**Which of the point defects in crystals that contain silicon reaches the wanted substitution energy**

The aim here is to find which of 9 point defects in crystals that contain silicon has a substitution energy of 2.01 eV within 0.10 eV, calculating the substitution energy with PBEsol in VASP for one candidate at a time. The table below lists the change in volume per atom of each candidate, as known from earlier calculations.

| candidate | crystal structure | defect | change in volume (%) |
|---|---|---|---|
| Ti2WSi6 | C222 | Mg-doped, cell of 36 atoms | 0.9 |
| BaSi2 | P6/mmm | Sr-doped, cell of 36 atoms | -0.7 |
| ZrCo2Si2 | I4/mmm | Nb-doped, cell of 25 atoms | -1.1 |
| YNbSi4 | Amm2 | Ta-doped, cell of 30 atoms | 0.0 |
| CdSiAs2 | I-42d | In-doped, cell of 32 atoms | 0.9 |
| Si5GeN8 | I-4 | S-doped, cell of 28 atoms | 4.7 |
| Si4GeC3 | Amm2 | P-doped, cell of 32 atoms | -1.2 |
| KAlSiO4 | P31c | Ge-doped, cell of 42 atoms | 1.1 |
| Ti3Co3Si2Ge | P-6 | Sb-doped, cell of 27 atoms | 2.7 |

Since earlier results for point defects in crystals that contain silicon mostly pair a larger change in volume per atom with a higher substitution energy, candidates were chosen with this in mind. Starting with P-doped Si4GeC3, the calculation yields -1.50 eV. Being too low, the result leads to Sb-doped Ti3Co3Si2Ge, a candidate with a larger change in volume per atom of 2.7 %. Its calculation gives 1.57 eV. Since the result lies below the target, the next candidate has a larger change in volume per atom. It is S-doped Si5GeN8, at 4.7 %, and it gives 4.47 eV. Taken together, the results so far and the rule guiding the search place the sought crystal at a change in volume per atom between 2.7 % and 4.7 %. None of the untried candidates falls in that interval, so the search ends here without a match. The nearest result was that of Sb-doped Ti3Co3Si2Ge, at 1.57 eV.